This section records a search for the strain along [110] under uniaxial stress at which the volume per atom of SiO2 (rutile) equals 7.951 Å³ to within 0.010 Å³. All runs used PET-OMAD-S in UPET. Calculations are possible at -2, -1, 0, +1 and +2 % only, and at no other setting.

My first run was at 0 %, and the result is 7.861 Å³. The current value is too low. From physics, stretching a crystal usually gives it more volume. The next setting is therefore +2 %, and there the value is 7.991 Å³. A straight line through the two latest runs points to about +1.4 %. The nearest available setting is +1 %, where I obtained 7.925 Å³. Neither +1 % nor +2 % gives a result within the tolerance, although 7.951 Å³ lies between the two, and no setting lies between them. I report +1 % as the closest, at 7.925 Å³. A straight line through both results meets 7.951 Å³ at about +1.4 %.